We have 14 crystals of space group I-42m. We want one with a longitudinal speed of sound of 4.2 km/s, give or take 0.1 km/s. Each candidate is calculated in turn, using PET-MAD-S 1.6+D3(BJ) in UPET 0.3.1. Before we start, here is the mean nearest-neighbour distance of each candidate, taken from earlier calculations.

| candidate | mean nearest-neighbour distance (Å) |
|---|---|
| Cu2HgSiS4 | 2.2291 |
| CdAg2SnTe4 | 2.7772 |
| GaCd2AgS4 | 2.3736 |
| Li2GaInS4 | 2.3323 |
| Zn2GaCuS4 | 2.2918 |
| AlAgHg2Te4 | 2.6935 |
| Cu2AgPSe4 | 2.3351 |
| Li2AgPSe4 | 2.3367 |
| AlGaIn2Sb4 | 2.7021 |
| Al2GaBN4 | 1.7183 |
| AlCd2AgS4 | 2.3583 |
| AlCd2AgSe4 | 2.4819 |
| GaCd2CuS4 | 2.3531 |
| CdCu2SiSe4 | 2.3654 |

We can use a trend seen in crystals of space group I-42m. Those with a larger mean nearest-neighbour distance mostly have a lower longitudinal speed of sound.

1. We start with AlCd2AgSe4. The result is 3.8 km/s.
2. To bring the value up, the next candidate has a smaller mean nearest-neighbour distance: GaCd2AgS4 (2.3736 Å). The result is 4.3 km/s.

This crystal is the one we were looking for.